For Sb2Te2Se (R3m), the biaxial strain in the (0001) plane giving an in-plane stress of 1.1 GPa within 0.1 GPa is located with PBE+D3(BJ) calculations in VASP. Results can be obtained at -1.6, -0.8, +0.8 and +1.6 % and at no intermediate or additional settings.

Starting at +0.8 %, the result is 0.6 GPa. It is known that more stretching needs more tensile stress. With the current value too low, +1.6 % was therefore chosen next, and 1.2 GPa was obtained. This result lies within the tolerance of the target value, so no further runs were made.